We want to know at which pressure the volume per atom of Si3N4 (P6_3/m) comes to 10.26 Å³, give or take 0.04 Å³. The calculations were done with PBEsol in VASP 6.6.1. Keep in mind that we can run it at 0, 5, 10 and 20 GPa, and at no other setting.

The first run was at 10 GPa, with a result of 10.08 Å³.

The value so far is too low. Since pressure lowers the volume per atom, the next setting belongs on the side that corrects this, so I tried 0 GPa, which gives 10.48 Å³.

Going by a straight line through the last two points, the target should be reached near 5.5 GPa. The nearest available setting, 5 GPa, gave 10.27 Å³.

That meets the target within the tolerance, so there was no need to go further. In all, the search used three runs.